The aim here is to find which of 9 crystals that contain caesium has a band gap of 5.1 eV within 0.1 eV, calculating the band gap with PBE+D3(BJ) in CP2K 2026.2 for one candidate at a time.

The table below lists the volume per atom of each candidate, as known from earlier calculations.

\begin{tabular}{lrr}
\hline
candidate & structure & volume per atom (Å³) \\
\hline
Cs2Pb2Br3Cl3 & Fmmm & 39.03 \\
Cs3KF4 & Pm-3m & 26.42 \\
Cs3I2Br & C2/m & 46.10 \\
Cs2CdPbBr6 & Fm-3m & 37.85 \\
CsP4F13 & I-4 & 17.74 \\
CsCaF3 & cubic perovskite & 18.98 \\
CsRbCl2 & P4/mmm & 33.39 \\
CsRbBr2 & P4/mmm & 37.95 \\
Cs3BiCl6 & Fm-3m & 41.77 \\
\hline
\end{tabular}

The choice of candidates was guided by a trend seen earlier for crystals that contain caesium: where the volume per atom is larger, the band gap is mostly smaller. Cs3BiCl6 is taken first, and its band gap comes to 3.9 eV. Being too low, the result leads to CsRbCl2, a candidate with a smaller volume per atom of 33.39 Å³. Its calculation gives 4.9 eV. As the result falls short of the target, Cs3KF4, with a smaller volume per atom of 26.42 Å³, is calculated next and gives 5.1 eV. That matches 5.1 eV within the tolerance, so this crystal is the one being looked for.